Finding the strain along [010] under uniaxial stress that gives In5AsP4 (Imm2) its target density

The question for In5AsP4 (Imm2) is at which strain along [010] under uniaxial stress its density reaches 4.67 g/cm³, within 0.01 g/cm³. We answer it with SevenNet-l3i5 calculations in SevenNet 0.13.0. For this study, runs are limited to -3, -1.5, 0, +1.5 and +3 %, with nothing in between.

Our first run is at 0 %. It comes out at 4.75 g/cm³.
So far the result is too high. We know that stretching a crystal usually lowers its density, so that points to +1.5 % as the next setting. It gives 4.71 g/cm³.
A linear estimate from the last two points puts the target near +3.0 %, so we run the closest setting, +3 %, and get 4.68 g/cm³.
That result is within the tolerance, which wraps up the search after three runs.